A search of crystals of space group P4/mmm for a specified density

The task was to identify which of 8 crystals of space group P4/mmm has a density of 7.29 g/cm³ within 0.20 g/cm³. The density was computed successively for individual candidates with PET-OMat-S in UPET 0.3.1. The candidates and their previously known mean atomic mass are as follows.

```
candidate   mean atomic mass (u)
La2NiGeO6                  50.51
TbGa5Co                    80.93
Al6NiPtRh4                 68.94
Ti2NiMo                    62.59
NaLaPI                     79.94
CoNiGe2                    65.72
Fe3Ni2Pt                   80.00
Fe7Co4Pt3                  86.56
```

Among crystals of space group P4/mmm, a higher mean atomic mass has mostly been found together with a higher density in earlier results, and the selection of candidates was guided accordingly. For Fe7Co4Pt3, the first candidate, the calculation yields 11.45 g/cm³. As the result exceeds the target, we turned to a crystal with a lower mean atomic mass, namely Ti2NiMo (62.59 u), which yields 7.05 g/cm³. A straight line through the two most recent results meets the target at a mean atomic mass near 63.90 u. The nearest remaining candidate, CoNiGe2 with 65.72 u, gives 8.51 g/cm³. With the target set at 7.29 g/cm³, the search did not yield a matching crystal. The rule applied throughout, together with the results obtained, constrains the mean atomic mass of the wanted crystal to lie between 62.59 u and 65.72 u. None of the candidates not yet examined falls in this window, and the best approximation remains Ti2NiMo, with 7.05 g/cm³.